**Search over biaxial strain in the (001) plane for a given Fermi velocity of ZrNbCN (P4/mmm)**

The runs below seek the biaxial strain in the (001) plane at which ZrNbCN (P4/mmm) has a Fermi velocity of 7.798 ×10⁵ m/s, within 0.010 ×10⁵ m/s. All of them were carried out with LDA (VWN) in FLEUR. The geometries come from an earlier relaxation with PBEsol and were kept as they were for the present calculations. Runs can be carried out at -0.5, 0, +0.5 and +1 % and at no other settings.

At 0 %, the starting point, the calculation yields 7.871 ×10⁵ m/s. Being too high, this first value calls for a second run to find the direction. At +0.5 % the result is 7.793 ×10⁵ m/s. That result lies close enough to the target of 7.798 ×10⁵ m/s, and no further runs were needed.